I go through 12 crystals that contain zinc one by one, calculating the extinction coefficient at 589 nm with PBEsol in VASP 6.6.1, until one is within 0.03 of 0.43. Earlier calculations give the following minimum direct gap for the candidates:

```
candidate           minimum direct gap (eV)
Mg5ZnO6 (P-6m2)                       2.831
Zn2GeO4 (I-42d)                       1.906
Ta2ZnO6 (P4_2/mnm)                    2.804
ZnGeO3 (R3c)                          1.661
ZnCuAgSiSe4 (I-4)                     0.266
Mg4ZnHgO6 (P-3m1)                     1.171
Zn2SiO4 (I-42d)                       2.797
Mg3ZnSe4 (P-43m)                      2.081
MgZnGa2In2O8 (Pm)                     1.622
Mg4ZnCdO6 (P-3m1)                     2.189
ZnCu2GeS4 (I-4)                       0.649
Zn4SiGeO8 (I-4)                       2.389
```

Earlier results for crystals that contain zinc show that those with a larger minimum direct gap mostly have a lower extinction coefficient at 589 nm. I use this to choose the next candidate. Run 1 is ZnGeO3, giving 0.03. Too low. I switch to a smaller minimum direct gap, choosing ZnCu2GeS4 at 0.649 eV: 0.93. Taking the last two results as a straight line, the target lies at a minimum direct gap near 1.211 eV, so I calculate Mg4ZnHgO6 (1.171 eV) next: 0.43. This crystal meets the target of 0.43, and the search is over.